This entry searches for the biaxial strain in the (111) plane at which ZnO (rock salt) has a band gap of 3.247 eV, within 0.010 eV. All runs use PBE0@PBE in GPAW 26.7.0. The calculations use structures relaxed beforehand with PBE. Runs are available only at -2, -1, +1 and +2 %.

Run 1 at +2 % gives 2.985 eV. The first run sat at an extreme setting and came out too low. That leaves settings on one side only. +1 % is next. It gives 3.081 eV.

A straight line through the two latest runs meets the target at about −0.7 %. At −1 %, the nearest setting, the run gives 3.210 eV. A straight line through the last two runs reaches the target at about −1.6 %. The nearest setting available is −2 %. It gives 3.244 eV. This is within the tolerance. The search ends.